We want the net spin moment per atom of FeNi (P4/mmm) to come to 1.724 μB, within 0.004 μB, by changing the thickness of a film with (110) faces. Calculations with vdW-DF2 in SIESTA show when it does. The crystal structures were relaxed beforehand with another method, PBE. Keep in mind that runs can be done at 3.6, 5.3, 7.1 and 8.9 Å and nowhere in between.

We start at 5.3 Å and get 1.734 μB.

The result lies above the target. A second run at 8.9 Å shows which way to go: it gives 1.707 μB.

The results at 5.3 Å and 8.9 Å bracket the target. A run at 7.1 Å, between the two, gives 1.724 μB.

The result is within the tolerance, so no more runs are needed. The search took three runs.